## Which biaxial strain in the (001) plane brings the in-plane stress of ZrN (rock salt) to a set value

The question is which biaxial strain in the (001) plane gives ZrN (rock salt) an in-plane stress of -20.375 GPa, to within 2.000 GPa, and it is answered by MACE-MPA-0 calculations in MACE 0.3.16. Calculations are available only at -3, -1.5, +1.5 and +3 %, so the answer has to be chosen from among these settings.

A first calculation at -1.5 % yields -9.023 GPa. As the value we have is too high, we use the fact that more stretching needs more tensile stress to decide where to go next. This points to -3 %, for which the calculation gives -20.506 GPa. That is close enough to the target, and the search is complete after two runs. By interpolation between the runs, the exact target of -20.375 GPa corresponds to about -2.98 %.